We sought the crystal among 10 crystals that contain selenium whose band gap is 5.49 eV, within 0.07 eV. The band gap was calculated for one candidate at a time with HSE06@PBE in GPAW. Before these calculations, the structures were relaxed with PBEsol, which is a different method.

Each candidate is listed below with its known mean atomic mass.

```
candidate  structure  mean atomic mass (u)
MgZnSe2           Cm                  61.9
LiLaW2Se8        I-4                  95.4
HgPbSe2         P3m1                 141.4
K2CdSe2O6       R-3m                  40.4
LaYAl2Se6        R32                  75.6
NaInSe2       I4/mcm                  73.9
In2HgSe4        Aem2                 106.6
Al2SeS        Pmn2_1                  41.2
Sr2YInSe5     Cmc2_1                  86.0
In2Se3          P6_1                  93.3
```

Earlier results for crystals that contain selenium show that those with a higher mean atomic mass mostly have a smaller band gap. This trend guides the choice of candidates.

1. We started with Sr2YInSe5, which gave 2.17 eV.
2. With the result below the target, we turned to K2CdSe2O6, whose mean atomic mass of 40.4 u is lower. It yielded 5.47 eV.

It is therefore the crystal that was looked for. The search required two runs.